The thickness of a film with (010) faces giving MgZn2O3 (Imm2) an electron affinity of 4.071 eV (within 0.030 eV) is sought. Each run uses r2SCAN in VASP. Runs are available only at 4.8, 9.7, 14.5 and 19.4 Å.

At 4.8 Å: 3.709 eV.
Result of the first run is below the target. That run already sat at the limit of the range, so the search can only move one way. 9.7 Å gives 4.067 eV.
That meets the tolerance. No further runs needed.